The task is to find the strain along [0001] under uniaxial stress at which V3W4N7 (P3m1) has a volume per atom of 9.34 Å³, within 0.01 Å³. The runs use PBEsol in the unnamed plane-wave code. The calculations can be done at -1.6, -0.8, 0, +0.8 and +1.6 % and at no other setting.

A first calculation at 0 % yields 9.37 Å³. Because stretching a crystal usually gives it more volume and the current value is too high, the next setting to try is -1.6 %. This yields 9.29 Å³. By a linear estimate the target lies near -0.60 %. The nearest setting available is -0.8 %. Result: 9.33 Å³. This lies within the tolerance. The search ends.